### Adjusting strain along [110] under uniaxial stress to reach a given density in Fe2PtRu (P4/mmm)

At which strain along [110] under uniaxial stress does Fe2PtRu (P4/mmm) have a density of 12.80 g/cm³, within 0.01 g/cm³? This is determined with PET-OMat-S calculations in UPET. The available settings are limited to -1.6, -0.8, 0, +0.8 and +1.6 %. No other values can be run.

Starting at +1.6 % gives 12.76 g/cm³. The value is too low. Since stretching a crystal usually lowers its density, the next run uses 0 %, which gives 12.85 g/cm³. From a straight line through the last two points, the target lies near +0.89 %. At +0.8 %, the nearest setting, the result is 12.80 g/cm³. That meets the target within the tolerance. The search stops here after three runs.

The table below lists all runs described above, in the order in which they were made.

<table>
<tr><th>strain (%)</th><th>density (g/cm³)</th></tr>
<tr><td>1.6</td><td>12.76</td></tr>
<tr><td>0</td><td>12.85</td></tr>
<tr><td>0.8</td><td>12.80</td></tr>
</table>